## Films with (11-20) faces: locating a crystal with a prescribed surface energy

We searched 12 films with (11-20) faces for a crystal whose surface energy equals 1.97 J/m² to within 0.07 J/m², calculating one candidate at a time with PBE in VASP. The table below gives the mean nearest-neighbour distance for each candidate, as obtained in previous calculations.

| candidate | crystal structure | film | mean nearest-neighbour distance (Å) |
|---|---|---|---|
| CoAg(11-20) | R-3m | 5.4 Å | 2.465 |
| NaCaLaI6(11-20) | P312 | 7.9 Å | 3.063 |
| Cd2TeSe(11-20) | P3m1 | 4.5 Å | 2.655 |
| GaCuPCl(11-20) | R3m | 7.7 Å | 2.242 |
| MgHf(11-20) | WC type | 7.6 Å | 2.950 |
| LiAlO2(11-20) | R-3m | 8.4 Å | 1.888 |
| GaAlN2(11-20) | R-3m | 5.9 Å | 1.932 |
| Ni2SeS(11-20) | P-6m2 | 7.1 Å | 2.255 |
| ZnSiP2(11-20) | P3m1 | 5.7 Å | 2.237 |
| InCuO2(11-20) | R-3m | 5.0 Å | 1.907 |
| FeSb(11-20) | NiAs type | 6.0 Å | 2.555 |
| ScAlN2(11-20) | P3m1 | 10.0 Å | 1.915 |

Candidates were selected using the trend found earlier for films with (11-20) faces: a larger mean nearest-neighbour distance mostly came with a lower surface energy.

A first calculation for MgHf(11-20) yielded a surface energy of 1.32 J/m². The value was below the target. A crystal with a smaller mean nearest-neighbour distance, FeSb(11-20) at 2.555 Å, was calculated next and yielded 1.25 J/m². The result for FeSb(11-20) moved away from the target, against the rule of thumb, so the mean nearest-neighbour distance did not determine the outcome by itself. The search continued. The next candidate, ZnSiP2(11-20), was chosen for its smaller mean nearest-neighbour distance of 2.237 Å, because the previous value was too low. It gave 0.55 J/m². The rule of thumb failed for ZnSiP2(11-20), whose result lay further from the target. The mean nearest-neighbour distance alone was therefore not decisive, and the search went on. As the last result was too low, the search moved to a smaller mean nearest-neighbour distance and took LiAlO2(11-20) (1.888 Å), giving 1.96 J/m². With this result, the crystal that was looked for had been found.